Task: among 13 crystals of space group P2_1, identify one whose mean nearest-neighbour distance is 2.03 Å to within 0.03 Å. The mean nearest-neighbour distance is obtained with PBEsol calculations in CP2K, one crystal at a time. Known values of mean atomic mass for the candidates:

| candidate | mean atomic mass (u) |
|---|---|
| TiNbNO3 | 33.8 |
| PdRuSiGe | 77.1 |
| SnSiO4 | 35.1 |
| CoPtSi2 | 77.5 |
| SiGeO4 | 27.5 |
| CoNiSi2 | 43.4 |
| YTaO4 | 55.6 |
| PtRuSiGe | 99.2 |
| MnPtSiGe | 87.7 |
| Al2NiRu | 53.4 |
| NiRuGe2 | 76.3 |
| ZrNbNO3 | 41.0 |
| NiRuSi2 | 54.0 |

Earlier results for crystals of space group P2_1 show that those with a higher mean atomic mass mostly have a larger mean nearest-neighbour distance. This guides the choice.

The calculation for PtRuSiGe, taken first, gives 2.37 Å. Above target, so the next candidate has a lower mean atomic mass. This is NiRuGe2, at 76.3 u, giving 2.44 Å. NiRuGe2 does not follow the rule of thumb: its result lies further from the target. Other factors besides the mean atomic mass matter, and we continue. Since the value exceeds the target, we choose a lower mean atomic mass: CoNiSi2 (43.4 u), which gives 2.33 Å. Too high, so SiGeO4 is tried next, with its lower mean atomic mass of 27.5 u. Result: 1.64 Å. From the last two results, a straight line places the target at about 36.5 u in mean atomic mass. We take SnSiO4 (35.1 u) and obtain 1.75 Å. The value is too low. Moving to a higher mean atomic mass, ZrNbNO3 (41.0 u) gives 2.02 Å. That is close enough to the target, so this crystal is the answer.